The aim is to set the strain along [001] under uniaxial stress so that PbGeO3 (cubic perovskite) reaches a minimum direct gap of 2.985 eV, to within 0.007 eV. Calculations with HSE06 in VASP are used for this. The structures were relaxed beforehand with PBEsol. Calculations can be run at -2, -1, 0, +1 and +2 %, and at no other setting.

At -2 %, the starting point, the value is 3.043 eV. Starting at an extreme setting gave a value that was too high. Only one direction is now open. The next run uses 0 % and returns 2.971 eV. Since the target falls between the values at -2 % and 0 %, we pick -1 % next. It yields 3.004 eV. Here no setting is good enough. The target, 2.985 eV, lies between the results for -1 % and 0 %, which are neighbours. Both are outside the tolerance. Of the two, 0 % comes closest with 2.971 eV. Interpolating linearly, the target would be reached at about -0.4 %.

The following table gathers the runs just described. The order is that in which they were made.

<table>
<tr><th>strain (%)</th><th>minimum direct gap (eV)</th></tr>
<tr><td>-2</td><td>3.043</td></tr>
<tr><td>0</td><td>2.971</td></tr>
<tr><td>-1</td><td>3.004</td></tr>
</table>